The target is a density of 4.0 g/cm³ for Sc3AlO6 (R3), with a tolerance of 0.1 g/cm³. The setting varied is the share of Sc replaced by Ga. Each run uses PBEsol in VASP. Calculations are available only at 0, 33.3, 66.7 and 100 %.

Run 1 is at 33.3 % and gives 4.6 g/cm³.

The result is too high. A single run cannot show the direction. The next run is at 0 %, and it gives 4.0 g/cm³.

This value is close enough to the target. The search is complete.